# Crystals of space group P-4m2: search for a prescribed effective hole mass

This section describes a search among 8 crystals of space group P-4m2 for one whose effective hole mass equals 1.5 mₑ, within 0.1 mₑ. Each candidate is calculated individually with GLLB-SC in GPAW. The atomic positions and cell parameters were fixed at the result of a preceding relaxation with r2SCAN. The minimum direct gap of each candidate is known from earlier calculations and is listed below.

| candidate | minimum direct gap (eV) |
|---|---|
| Ba2CdSe2F2 | 3.53 |
| YGaN2 | 2.75 |
| Cd2TeSe | 1.14 |
| B2PN | 0.80 |
| YTaO4 | 5.04 |
| AlGaIn2P4 | 2.32 |
| YGaP2 | 1.33 |
| CdPbSe2 | 2.02 |

For crystals of space group P-4m2, previous results indicate that the effective hole mass is mostly larger where the minimum direct gap is larger. The next candidate is chosen on this basis.

1. The first candidate is Cd2TeSe, whose effective hole mass comes out as 0.2 mₑ.
2. Since the result falls short of the target, the next candidate should have a larger minimum direct gap. YTaO4, at 5.04 eV, is selected and yields 1.5 mₑ.

This crystal meets the criterion, and no further candidates need to be examined.